For SiGe (P3m1), the pressure giving a volume per atom of 21.141 Å³ within 0.050 Å³ is located with PBEsol calculations in GPAW. The accessible settings are limited to 0, 1, 2 and 4 GPa.

Starting at 4 GPa, the result is 20.499 Å³. The value so far is too low. Since pressure lowers the volume per atom, the next setting is 1 GPa, which gives 21.174 Å³. This lies within tolerance, so the search stops after two runs.